The biaxial strain in the (0001) plane that gives Zr2Hf2CN2 (R3m) a chosen volume per atom

The task is to find a biaxial strain in the (0001) plane for Zr2Hf2CN2 (R3m). At that biaxial strain in the (0001) plane, the volume per atom should be 14.234 Å³, within 0.020 Å³. Calculations with SevenNet-l3i5 in SevenNet 0.13.0 answer this. The settings at which a calculation may be performed are restricted to -0.75, 0, +0.75 and +1.5 %.

At +1.5 %, the first run yields 14.356 Å³. So far the result was too high. It is known that stretching a crystal usually gives it more volume. That pointed to +0.75 % as the next setting. The run gave 14.225 Å³. The target is met within the tolerance. That ends the search after two runs. Exactly 14.234 Å³ lies at about +0.802 %. This follows from interpolating between the runs.